The aim here is to find the thickness of a film with (110) faces at which RbBr (rock salt) has an ionisation energy of 5.779 eV, to within 0.009 eV, using r2SCAN in GPAW 26.7.0. All calculations start from structures that had already been relaxed with PBEsol. The calculations are limited to a fixed set of settings, namely 4.8, 9.7, 14.5 and 19.4 Å.

At 4.8 Å, the starting point, the result is 5.981 eV. Next came 9.7 Å, which gave 5.778 eV. It was chosen because the first run, made at the outermost setting, had produced a value that was too high, leaving only the settings on one side. With 5.778 eV at 9.7 Å, the target of 5.779 eV is reached, after two runs.